## Searching for a wanted estimated Vickers hardness across crystals that contain antimony

Among 10 crystals that contain antimony, we look for one whose estimated Vickers hardness comes to 4.2 GPa, allowing 0.1 GPa either way. We calculate the estimated Vickers hardness with MACE-MPA-0+D3(BJ) in MACE 0.3.16, one crystal at a time. For each candidate, the formation energy is already known from earlier calculations. The table that follows lists them.

```
candidate      structure  formation energy (eV/atom)
Al3Ga3SbAs3P2       P31m                      -0.366
Al2GaSbAsP            P1                      -0.318
AlGa2SbAs2          Imm2                      -0.241
In3SbP2               Cc                      -0.122
Al2Ga5InSb2P6         Pm                      -0.281
GaAlSb2               Cm                      -0.103
Ga2In2Sb3As          R3m                      -0.098
AlGa3In2Sb5As         Cm                      -0.102
AlGa5Sb4As2           C2                      -0.171
Al4Ga2Sb3AsP2         P1                      -0.267
```

Earlier calculations on crystals that contain antimony show a trend that guides our choice: crystals of this kind with a higher formation energy mostly have a lower estimated Vickers hardness.

To begin, we calculate Al2GaSbAsP and obtain an estimated Vickers hardness of 5.3 GPa. The result is above the target. Moving to a higher formation energy leads to AlGa5Sb4As2, whose formation energy is -0.171 eV/atom. The calculation gives 4.2 GPa. The result for AlGa5Sb4As2, 4.2 GPa, meets the target of 4.2 GPa. The search is finished after two runs.